Which of 12 films with (001) faces has an electron affinity of 4.223 eV within 0.200 eV? The electron affinity is calculated with PW91 in VASP 6.6.1, one candidate at a time. Before the calculations, each structure was relaxed with PBE. Previously calculated band gaps of the candidates are given in the table below.

| candidate | crystal structure | film | band gap (eV) |
|---|---|---|---|
| SnS2(001) | Fd-3m | 10.6 Å | 0.900 |
| ZrO2(001) | I4_1/amd | 13.5 Å | 3.108 |
| GeO2(001) | P4_12_12 | 11.0 Å | 1.864 |
| LuScO3(001) | C2/m | 17.6 Å | 3.786 |
| Al2O3(001) | C2/m | 22.0 Å | 2.820 |
| OsS2(001) | Pa-3 | 11.3 Å | 0.377 |
| HfO2(001) | I4_1/amd | 13.2 Å | 3.458 |
| SiO2(001) | P4_12_12 | 7.1 Å | 3.476 |
| TiO2(001) | rutile | 5.9 Å | 2.681 |
| Na3HF2(001) | C2/m | 12.7 Å | 3.860 |
| Ba2HfO4(001) | I4/mmm | 20.4 Å | 2.736 |
| MgHf2O5(001) | Cmcm | 10.5 Å | 3.540 |

Among films with (001) faces, a larger band gap has mostly gone with a smaller electron affinity in earlier results. The choice is guided by this.

First, LuScO3(001) is calculated, giving 2.366 eV. The value falls short of the target, so TiO2(001), with a smaller band gap of 2.681 eV, comes next and gives 4.273 eV. This is the crystal sought, and the search ends.